At what biaxial strain in the (001) plane is the minimum direct gap of LiF (rock salt) equal to 9.17 eV, within 0.02 eV? PBEsol calculations in VASP 6.6.1 give the answer. The available settings are -1.6, -0.8, 0, +0.8 and +1.6 %, and no others can be run.

The search starts at 0 %, with a result of 9.09 eV. This falls short of the target. To find the direction, a second run is made at +0.8 %. The result is 8.98 eV.

A straight line through the last two runs reaches the target at about -0.58 %. The nearest available setting is -0.8 %, which gives 9.16 eV. Close enough to the target. Search finished after three runs.